### A target surface energy among films with (110) faces

We want to find, among 17 films with (110) faces, a crystal whose surface energy is 1.22 J/m², allowing 0.05 J/m². The surface energy is calculated for one candidate after another with PET-MAD-S 1.6+D3(BJ) in UPET 0.3.1. The table below gives the mean nearest-neighbour distance of the candidates, as found in earlier calculations.

| candidate | crystal structure | film | mean nearest-neighbour distance (Å) |
|---|---|---|---|
| AlAs(110) | zinc blende | 4.1 Å | 2.387 |
| KCl(110) | rock salt | 9.0 Å | 3.045 |
| CuI(110) | zinc blende | 6.3 Å | 2.532 |
| RbK2Cl3(110) | I4/mmm | 9.5 Å | 3.123 |
| LaVO4(110) | I4_1/amd | 10.5 Å | 1.824 |
| YScInN3(110) | I4mm | 9.5 Å | 2.245 |
| NbO2(110) | I4_1/a | 3.4 Å | 1.929 |
| Ba2S3(110) | I4_1md | 6.5 Å | 2.658 |
| Sc3Al2N5(110) | I4/mmm | 6.5 Å | 2.051 |
| SrO(110) | rock salt | 3.6 Å | 2.304 |
| GaAgSe2(110) | I-42d | 8.6 Å | 2.422 |
| Sc2InN3(110) | I4/mmm | 6.7 Å | 2.216 |
| Ga2BiSb(110) | I-42d | 4.5 Å | 2.650 |
| NaBr(110) | rock salt | 12.5 Å | 2.889 |
| TiO2(110) | P4_2/mnm | 12.9 Å | 1.862 |
| InP(110) | zinc blende | 6.2 Å | 2.522 |
| AgCl(110) | rock salt | 9.6 Å | 2.698 |

For films with (110) faces, earlier results suggest that where the mean nearest-neighbour distance is larger, the surface energy is mostly lower. That points us toward the next candidate.

First we calculate AgCl(110) and obtain 0.56 J/m². The result falls short of the target. Next comes Sc2InN3(110), with a smaller mean nearest-neighbour distance of 2.216 Å, and it gives 1.50 J/m². The straight line through the two most recent results meets the target at a mean nearest-neighbour distance near 2.360 Å. So AlAs(110) is next, at 2.387 Å, and it gives 0.81 J/m². If we draw a straight line through the last two results, the target falls at a mean nearest-neighbour distance of roughly 2.285 Å. The closest candidate left is SrO(110), at 2.304 Å, which yields 1.20 J/m². So this is the crystal in question, and no further candidates need to be checked.